The search concerns Ti2AlN (P6_3/mmc): which pressure gives a density of 4.62 g/cm³, within 0.02 g/cm³? It is carried out with PW91 in SIESTA 5.4.2. Runs are restricted to the settings 0, 5, 10 and 15 GPa.

A first run at 0 GPa gives 4.25 g/cm³. So far the result is too low. It is known that pressure raises the density. The next setting was therefore 10 GPa, which gave 4.51 g/cm³. The last two runs, joined by a straight line, point to about 14.2 GPa. At 15 GPa, the nearest available, 4.62 g/cm³ is obtained. This result lies within the tolerance, so no further runs are needed. Total: three runs.